This entry searches 12 crystals that contain bromine for one whose mean nearest-neighbour distance is 2.604 Å to within 0.020 Å. Candidates are calculated one after another with PBE+D3(BJ), using VASP.

What is known beforehand is the mean atomic mass of each candidate, as given below.

| candidate | mean atomic mass (u) |
|---|---|
| CdHg3Br8 (P-42m) | 112.78 |
| Be2I3Br (Cm) | 79.77 |
| Zr2Br3Cl3 (P-62m) | 66.06 |
| AgAuBr2 (P3m1) | 116.16 |
| Cs2Na2Br2O (I4/mmm) | 69.66 |
| Be2BiBr (P3m1) | 76.73 |
| InAuBr4 (C2/m) | 105.23 |
| AlCuBr2Cl2 (Cm) | 53.54 |
| TiH2Br2 (Cmmm) | 41.94 |
| Mg2BrCl3 (P3m1) | 39.14 |
| Al2PBr (R3m) | 41.21 |
| Na2Tl2Br2O (I4/mmm) | 90.08 |

Earlier results for crystals that contain bromine point to a tendency for the mean nearest-neighbour distance to be larger when the mean atomic mass is higher, and the search makes use of this.

First to be calculated is TiH2Br2, which comes out at 2.051 Å. The value is too low, which points to a higher mean atomic mass. The next choice, AgAuBr2 at 116.16 u, yields 2.755 Å. The last two results, taken on a straight line, point to a mean atomic mass of about 100.24 u, so InAuBr4 is chosen, whose mean atomic mass of 105.23 u is closest among those left. It gives 2.723 Å. By a linear estimate from the last two results, the target corresponds to a mean atomic mass near 64.58 u. The closest remaining candidate is Zr2Br3Cl3 (66.06 u), which yields 2.601 Å. With this the result falls inside the tolerance, which identifies the crystal that was looked for.